The task: find one of 10 selenium-doped crystals whose substitution energy is 6.388 eV, within 0.200 eV. We calculate candidates one by one with PBEsol in Quantum ESPRESSO. We already know the change in volume per atom of every candidate from earlier calculations. Here they are.

```
candidate   crystal structure                                                                defect  change in volume (%)
GaAlAs2                 P-4m2                                            Se-doped, cell of 32 atoms                   1.0
AlIn2Sb2As               P3m1                                            Se-doped, cell of 24 atoms                  -0.7
InPd5P                 P4/mmm                                            Se-doped, cell of 28 atoms                   1.5
Sr2AsF                 P4/mmm     Se-doped, −3% biaxial strain in the (001) plane, cell of 32 atoms                  -0.2
ZrHfN2                 P4/mmm                                            Se-doped, cell of 32 atoms                   4.3
GaP               zinc blende                                            Se-doped, cell of 32 atoms                   1.0
Al2AsP                    R3m  Se-doped, +1.5% biaxial strain in the (0001) plane, cell of 28 atoms                  -0.3
Ba2HF3                    R3m                                            Se-doped, cell of 24 atoms                   6.8
HfN                 rock salt                                            Se-doped, cell of 32 atoms                   4.4
Pb2TeS                   R-3m                                            Se-doped, cell of 28 atoms                   0.7
```

Earlier results for selenium-doped crystals show that those with a larger change in volume per atom mostly have a higher substitution energy. We use this to guide the choice.

We start with Se-doped ZrHfN2. The result is 4.800 eV. The result lies below the target. The next candidate needs a larger change in volume per atom. We take Se-doped Ba2HF3 (6.8 %) and get 6.362 eV. That matches the target of 6.388 eV, and we stop here after two runs.